## Finding the biaxial strain in the (100) plane at which Zr2TiPb3O9 (Amm2) reaches a wanted volume per atom

At which biaxial strain in the (100) plane does the volume per atom of Zr2TiPb3O9 (Amm2) reach 14.00 Å³, within 0.04 Å³? We answer this with MACE-MPA-0 calculations in MACE. Runs can be performed at -4.5, -3, -1.5 and 0 %, but not at any intermediate setting.

A first run at 0 % gives 14.51 Å³. The result so far is too high. Since stretching a crystal usually gives it more volume, we move to -3 %, which gives 14.01 Å³. The result falls within the tolerance, and no further runs are needed.